### Looking among crystals of two elements for a given elastic constant C11

Aim: find which of 11 crystals of two elements reaches an elastic constant C11 of 297.8 GPa, give or take 9.0 GPa. Method PET-OMat-S+D3(BJ), program UPET 0.3.1, one crystal at a time. I collect the mean nearest-neighbour distance of each candidate from earlier calculations in the table below.

| candidate | mean nearest-neighbour distance (Å) |
|---|---|
| PbO (P4/nmm) | 2.341 |
| BaSe (rock salt) | 3.304 |
| AlCl3 (R-3c) | 2.341 |
| BaS (rock salt) | 3.194 |
| MgO (rock salt) | 2.106 |
| HfO2 (P4_2/nmc) | 2.059 |
| CaH2 (fluorite) | 2.320 |
| Sn3N4 (P6_3/m) | 2.038 |
| BaO (rock salt) | 2.785 |
| GaAs (Pa-3) | 2.441 |
| GaSe (P6_3mc) | 2.465 |

For crystals of two elements, earlier results suggest that the elastic constant C11 is mostly lower where the mean nearest-neighbour distance is larger. I pick candidates on that basis.

1. I start with BaO: 140.3 GPa.
2. Below target, so I go to MgO, with a smaller mean nearest-neighbour distance of 2.106 Å, and get 300.4 GPa.

That is the one. I stop here.